The task is to find the thickness of a film with (001) faces at which HfO2 (P2_1/c) has a surface energy of 1.349 J/m², within 0.010 J/m². For this, calculations are made with PBE in VASP 6.6.1. Runs are restricted to a fixed set of settings, namely 5.3, 7.9, 10.6 and 13.2 Å.

To begin with, a calculation is made at 13.2 Å. It gives 1.431 J/m².

The first run was made at an end of the range, and the value obtained was too high. Only the settings on one side therefore remain, so 10.6 Å is tried next. It gives 1.350 J/m². The result is close enough to the target, 1.349 J/m², and no further runs are needed. In total, two runs were made.